Calculations with Stillinger-Weber in LAMMPS are used to find the strain along [11-20] under uniaxial stress at which the volume per atom of CdS (wurtzite) equals 24.983 Å³ to within 0.030 Å³. No settings other than -2, -1, 0, +1 and +2 % can be run.

A first run at +2 % gives a value of 25.115 Å³. Status: the value is too high. It is known that stretching a crystal usually gives it more volume. Setting 0 % lies on the side this indicates, and its result is 24.833 Å³. Fitting a straight line to the last two results puts the target near +1.1 %. A run at +1 %, the nearest available setting, yields 24.975 Å³. That meets the target of 24.983 Å³ within the set tolerance, so no further runs are needed.

For reference, the following table gives every run made so far, in chronological order.

| strain (%) | volume per atom (Å³) |
|---|---|
| 2 | 25.115 |
| 0 | 24.833 |
| 1 | 24.975 |